To find a crystal among 9 crystals of space group C2/m whose density is 6.68 g/cm³, within 0.20 g/cm³, we run MACE-MPA-0+D3(BJ) calculations in MACE 0.3.16 for one candidate at a time.

We already know the mean atomic mass of every candidate, as the table below shows.

| candidate | mean atomic mass (u) |
|---|---|
| CdSiO3 | 38 |
| CuPH2O2 | 21 |
| MgZnH4O4 | 16 |
| As2S3 | 49 |
| LaTaSn2O6 | 65 |
| SrCaO4 | 32 |
| InAuI4 | 137 |
| Ca2TaBiO6 | 57 |
| Bi4AsTe4Cl | 146 |

For crystals of space group C2/m, a higher mean atomic mass mostly goes with a higher density, as earlier results show. We use this to choose among the candidates.

We begin with As2S3, which gives 3.75 g/cm³. The value lies below the target, so the next candidate should have a higher mean atomic mass. We choose InAuI4 (137 u) and obtain 6.58 g/cm³. This is the crystal that was sought, so the search ends here.